We sought the share of Mg replaced by Zn at which the mean nearest-neighbour distance of Mg2SeS (I-42d) reaches 2.49 Å, within 0.01 Å, using r2SCAN calculations in the unnamed plane-wave code. The calculations are limited to 0, 25, 50, 75 and 100 %.

The starting point was 75 %, which gave 2.38 Å. The result fell short of the target. A second run at 100 % was needed to see which way to move, and it gave 2.37 Å.

Reversing the direction, we ran next at 25 %, which gave 2.42 Å. A further step in the same direction, to 0 %, gave 2.49 Å. This lies within the tolerance of the target value. No further runs are needed.